At which thickness of a film with (100) faces does the ionisation energy of GaAlN2 (P-4m2) reach 5.47 eV, within 0.02 eV? Calculations with r2SCAN in the unnamed code answer this. The accessible settings are limited to 4.7, 7.9, 11 and 14.1 Å.

First run: 14.1 Å, with 5.83 eV. With the first run at an extreme setting giving too high a value, the search can continue on one side only. It continues with 11 Å, which gives 5.79 eV. The last step went the right way but not far enough, so the next run is at 7.9 Å, further on. It gives 5.69 eV. Moving further in the same direction, a run at 4.7 Å gives 5.48 eV. This meets the target within the tolerance, and no further runs are needed.

The table lists every run above in the order in which it was made.

| thickness (Å) | ionisation energy (eV) |
|---|---|
| 14.1 | 5.83 |
| 11 | 5.79 |
| 7.9 | 5.69 |
| 4.7 | 5.48 |